The question here is which of 11 crystals of two elements has an entropy at 298 K of 33.54 J/(K·mol of atoms), within 0.70 J/(K·mol of atoms). The entropy at 298 K is calculated for one candidate at a time with PBEsol in VASP.

From earlier calculations, the mean nearest-neighbour distance is available for every candidate. These values appear in the table that follows.

| candidate | mean nearest-neighbour distance (Å) |
|---|---|
| TaMo3 (P4/mmm) | 2.73 |
| TiTc (CsCl type) | 2.66 |
| MgS (P6_3mc) | 2.44 |
| TiW2 (I4/mmm) | 2.70 |
| LaPt2 (cubic Laves) | 2.90 |
| SrBr2 (fluorite) | 3.17 |
| CrB (I4_1/amd) | 1.95 |
| CaGe2 (R-3m) | 2.71 |
| NbPd2 (Immm) | 2.78 |
| MoAs (I4_1md) | 2.54 |
| Li5Mg3 (Cmmm) | 2.94 |

As earlier results for crystals of two elements show, those with a larger mean nearest-neighbour distance tend to have a higher entropy at 298 K, which serves as a guide in choosing candidates. For MgS, the first candidate, the entropy at 298 K comes out as 25.99 J/(K·mol of atoms). To bring the value up, the next candidate is TiW2, whose mean nearest-neighbour distance is larger at 2.70 Å. The result is 31.81 J/(K·mol of atoms). A straight line through the last two results puts the target at a mean nearest-neighbour distance of about 2.78 Å. Of the candidates left, NbPd2 comes nearest at 2.78 Å, and it gives 33.91 J/(K·mol of atoms). Since the result is close enough to the target of 33.54 J/(K·mol of atoms), this is the crystal sought, found after three runs.